### Finding a crystal with a given surface energy among films with (11-20) faces

Here is the question. Which of these 10 films with (11-20) faces has a surface energy of 1.1 J/m², within 0.1 J/m²? We calculate the surface energy one candidate at a time, with MACE-MPA-0+D3(BJ) in MACE 0.3.16. From earlier calculations, we already know the mean nearest-neighbour distance of each candidate. Here they are.

| candidate | crystal structure | film | mean nearest-neighbour distance (Å) |
|---|---|---|---|
| InGaZnO4(11-20) | R3m | 6.7 Å | 1.96 |
| ZnTe(11-20) | wurtzite | 4.3 Å | 2.61 |
| Mg4Te3Se(11-20) | P3m1 | 9.0 Å | 2.66 |
| MgCd4Te2Se3(11-20) | R3m | 8.8 Å | 2.65 |
| SrMg2CO(11-20) | P3m1 | 7.5 Å | 2.14 |
| In2AsP(11-20) | R3m | 8.6 Å | 2.56 |
| TiO2(11-20) | P6_222 | 6.7 Å | 1.83 |
| GaInSb2(11-20) | R3m | 4.5 Å | 2.68 |
| AsP(11-20) | R3m | 21.8 Å | 2.36 |
| MgZnO2(11-20) | P3m1 | 4.9 Å | 1.93 |

We can lean on earlier results for films with (11-20) faces. In those, the surface energy is mostly lower where the mean nearest-neighbour distance is larger. So we pick candidates with that in mind. The search begins with Mg4Te3Se(11-20). Its surface energy is 0.4 J/m². Too low. We move to SrMg2CO(11-20), whose mean nearest-neighbour distance is smaller at 2.14 Å. That gives 1.1 J/m². That result falls inside the tolerance. The search ends here with this crystal, after two runs.